This search runs through 12 crystals of space group Pmn2_1, one calculation at a time, until one has a mean nearest-neighbour distance of 2.3203 Å, within 0.0200 Å. All calculations use revPBE in SIESTA.

The mean atomic mass of every candidate is already known and is listed in the table below.

| candidate | mean atomic mass (u) |
|---|---|
| NiPdSiGe | 66 |
| ZnSiP2 | 39 |
| Li2AlAuN2 | 44 |
| Cd2SeS | 84 |
| NiPtSiGe | 89 |
| Mg2SeS | 40 |
| CoNiSiGe | 55 |
| Li2AlAgN2 | 29 |
| TiNiSiGe | 52 |
| PdPtSi2 | 89 |
| Li2AlCuN2 | 22 |
| Zn2SeS | 60 |

The choice of candidates is guided by what earlier results show for crystals of space group Pmn2_1: a higher mean atomic mass usually comes with a larger mean nearest-neighbour distance. The first candidate is PdPtSi2, whose mean nearest-neighbour distance comes out at 2.4645 Å. This is too high, so the next candidate should have a lower mean atomic mass: NiPdSiGe, with 66 u. It gives 2.4127 Å. A linear estimate from the two latest results suggests a mean atomic mass of roughly 25 u. Among those not yet tried, Li2AlCuN2 is nearest, with 22 u. Its result is 1.9786 Å. Following a straight line through the latest pair of results gives a mean atomic mass of about 57 u. At 55 u, CoNiSiGe is the closest candidate left, and it gives 2.3305 Å. The target of 2.3203 Å has now been reached closely enough, and this crystal ends the search after four runs.